### The formation energy of crystals that contain sulfur: a search for a target value

We have 12 crystals that contain sulfur. We want one with a formation energy of −0.3207 eV/atom, give or take 0.0400 eV/atom. Each candidate is calculated in turn, using PBEsol in Quantum ESPRESSO. Each candidate's mean atomic mass is known in advance. The table gives it:

```json
[
  {"candidate": "IrHS2", "structure": "R3m", "mean atomic mass (u)": 64.34},
  {"candidate": "ZnHgTeS", "structure": "P3m1", "mean atomic mass (u)": 106.41},
  {"candidate": "Bi2SO2", "structure": "I4/mmm", "mean atomic mass (u)": 96.40},
  {"candidate": "WS3", "structure": "Imma", "mean atomic mass (u)": 70.00},
  {"candidate": "Pb5TeS4", "structure": "I4/m", "mean atomic mass (u)": 129.18},
  {"candidate": "Ti5Se3S", "structure": "Cm", "mean atomic mass (u)": 56.48},
  {"candidate": "RuSbS", "structure": "P2_1/c", "mean atomic mass (u)": 84.96},
  {"candidate": "SrCa2S3", "structure": "P-3m1", "mean atomic mass (u)": 43.99},
  {"candidate": "TiNbV2S8", "structure": "Cmm2", "mean atomic mass (u)": 41.59},
  {"candidate": "AlGaS3", "structure": "R32", "mean atomic mass (u)": 38.58},
  {"candidate": "Rb4MoS4", "structure": "P-43m", "mean atomic mass (u)": 62.90},
  {"candidate": "WS3", "structure": "P-42_1m", "mean atomic mass (u)": 70.00}
]
```

For crystals that contain sulfur, past results show a trend. When the mean atomic mass is higher, the formation energy is mostly higher as well. We let this guide the search.

We begin with TiNbV2S8. Its calculated formation energy is −0.9662 eV/atom. With the result below the target, the search moved to WS3 (Imma), whose mean atomic mass is higher at 70.00 u, and obtained −0.3110 eV/atom. This crystal meets the target, −0.3207 eV/atom, and we stop after two runs.